## Finding the strain along [100] under uniaxial stress that gives PdPTe (Cm) a chosen Fermi velocity

At which strain along [100] under uniaxial stress does the Fermi velocity of PdPTe (Cm) reach 7.42 ×10⁵ m/s, within 0.02 ×10⁵ m/s? We answer this with LDA calculations in Quantum ESPRESSO. The setting must come from the list -2, -1, 0, +1 and +2 %, as these are the only values at which a run is possible.

A first calculation at -1 % returns 7.46 ×10⁵ m/s. Too high a value and only one run leave the direction open. A second calculation at +1 % returns 7.67 ×10⁵ m/s.

Moving the wrong way on the last step, we switch to -2 %, on the other side, and find 7.42 ×10⁵ m/s. The value falls within the tolerance, which concludes the search.